The task is to find the biaxial strain in the (110) plane that brings the mean nearest-neighbour distance of HoAs (rock salt) to 2.8545 Å, within 0.0050 Å. Each run is a PET-OMat-S calculation in UPET. Runs are available only at -3, -1.5, 0, +1.5 and +3 %.

We begin at 0 %. The result is 2.8981 Å. So far the value is too high. We know that stretching a crystal usually moves its atoms apart. The search therefore moves to −3 %. The result is 2.8112 Å. A straight line through the last two runs reaches the target at about −1.5 %. The nearest available setting is −1.5 %. It gives 2.8546 Å. This falls within the tolerance. No further runs are needed.

Here is the full list of runs, in the order in which they were made.

```
strain (%),mean nearest-neighbour distance (Å)
0,2.8981
-3,2.8112
-1.5,2.8546
```